I looked for the pressure at which the volume per atom of AlB2SbP2 (P3m1) reaches 15.15 Å³, within 0.07 Å³, by calculating it with PET-OMat-S+D3(BJ) in UPET 0.3.1. Only 0, 2.5, 5 and 10 GPa can be used as settings.

A first run at 0 GPa results in 16.48 Å³. I found the value to be too high. As pressure lowers the volume per atom, the next setting to try was 5 GPa, and it gave 15.77 Å³.

A straight line through the last two runs reaches the target at about 9.4 GPa. The nearest available setting is 10 GPa, which gives 15.18 Å³. This is within the tolerance of the target, so I stopped the search here.